We look among 8 crystals of space group P-31m that contain tellurium for a formation energy of -0.6015 eV/atom, within 0.0300 eV/atom. The formation energy is computed for a single candidate at a time, using r2SCAN in VASP 6.6.1. The table below gives the mean atomic mass of each candidate, which is known in advance.

| candidate | mean atomic mass (u) |
|---|---|
| AuPd2Te6 | 130.60 |
| CaZnTe2 | 90.16 |
| CaZn5Te6 | 94.38 |
| Mg5ZnTe6 | 79.38 |
| SrGeTeS6 | 53.36 |
| MgZn5Te6 | 93.07 |
| LaCrTeO6 | 46.06 |
| MgZnTe2 | 86.22 |

Earlier results give a useful hint, at least for crystals of space group P-31m that contain tellurium. The mean atomic masses and formation energies mostly move together. So a candidate with a higher mean atomic mass likely has a higher formation energy. For MgZn5Te6, the first candidate, the formation energy is -0.3281 eV/atom. The result is above the target. We turn to a crystal with a lower mean atomic mass: MgZnTe2, at 86.22 u. Its result is -0.5827 eV/atom. That is close enough to -0.6015 eV/atom. The search among the crystals ends here.